Screening crystals that contain hafnium by formation energy

We search among 12 crystals that contain hafnium for one with a formation energy of -0.7854 eV/atom within 0.1000 eV/atom, computing one candidate after the other with r2SCAN in VASP 6.6.1.

We start from the mean nearest-neighbour distance of the candidates, which earlier calculations provide and the following table shows.

| candidate | structure | mean nearest-neighbour distance (Å) |
|---|---|---|
| Zr2HfCrN4 | C2/m | 2.1861 |
| Hf3TiO8 | Amm2 | 1.9937 |
| Zr2HfTiSi4 | Pmm2 | 2.6662 |
| Hf3VO8 | Cmmm | 1.9961 |
| HfGe3Sn2S9 | Cmmm | 2.4977 |
| Hf2Cr3CN4 | R-3m | 2.1653 |
| HfAg3C | Pm-3m | 2.3443 |
| Sr2HfSnO6 | Fm-3m | 2.2098 |
| HfN | rock salt | 2.2557 |
| LiHf2AlO6 | P4/mmm | 2.1416 |
| HfTiPb2O6 | P4mm | 2.0492 |
| Hf2Ti2CN3 | Cm | 2.1850 |

For crystals that contain hafnium, earlier results link a larger mean nearest-neighbour distance mostly to a higher formation energy. We pick candidates with this in mind. The first candidate is HfAg3C, and its formation energy comes out as 0.9656 eV/atom. That is too high, so we take a crystal with a smaller mean nearest-neighbour distance: LiHf2AlO6, with 2.1416 Å. It gives -2.6063 eV/atom. Fitting a straight line to the last two results places the target at a mean nearest-neighbour distance of about 2.2449 Å. HfN, at 2.2557 Å, is the closest of those left, and its result is -1.9874 eV/atom. To meet the target of -0.7854 eV/atom, the wanted crystal should have a mean nearest-neighbour distance between 2.2557 Å and 2.3443 Å, as the rule and the results so far indicate. No candidate that remains untried lies there. The search ends with HfN nearest, at -1.9874 eV/atom.